The question addressed is which pressure gives HgF2 (fluorite) a minimum optical phonon frequency of 211.0 cm⁻¹ to within 2.0 cm⁻¹. The answer comes from a series of PBEsol calculations in VASP. No runs can be made between the listed settings, which are 0, 1.5, 3 and 6 GPa.

At 1.5 GPa, the starting point, the result is 202.3 cm⁻¹. This is too low, and a single run does not show which way the setting should move, so a second run follows at 6 GPa. It gives 226.2 cm⁻¹. From the last two points, a linear estimate places the target at roughly 3.1 GPa. The run at 3 GPa, the closest setting on offer, returns 210.8 cm⁻¹. This result lies within the tolerance around the target of 211.0 cm⁻¹, so the search stops here after three runs.